# Finding the right biaxial strain in the (0001) plane for a target band gap of Zn2SeS (P3m1)

We want to find the biaxial strain in the (0001) plane at which Zn2SeS (P3m1) has a band gap of 2.38 eV, to within 0.01 eV. The calculations use HSE06@PBE in GPAW 26.7.0. The crystal structures had been relaxed beforehand, using PBEsol. In this set of calculations, runs are possible at -4.5, -3, -1.5 and 0 % and nowhere in between.

Our first calculation is at 0 %, and it gives 2.57 eV.

We started at the edge of the range and landed too high. From here the search can only go one way, so we try -1.5 %. This gives 2.56 eV.

Right direction, too small a step. Going on to -3 % gives 2.50 eV.

The direction was right, but we are not there yet. At -4.5 %, further on, we get 2.38 eV.

This is within the tolerance, and no further runs are needed.